Target: a volume per atom of 9.558 Å³ for MgZnO2 (R-3m), with a tolerance of 0.020 Å³. We vary the biaxial strain in the (0001) plane and calculate each case with PBE in VASP. Any run has to use one of -2.4, -1.6, -0.8 and 0 %. Settings in between are not available.

We start at 0 % and get 9.889 Å³. We are too high at the moment. We know that stretching a crystal usually gives it more volume. That points to -0.8 %, which gives 9.777 Å³. A straight line through the last two runs reaches the target at about -2.36 %. The nearest available setting is -2.4 %, and it gives 9.552 Å³. That is within the tolerance, so the search stops here.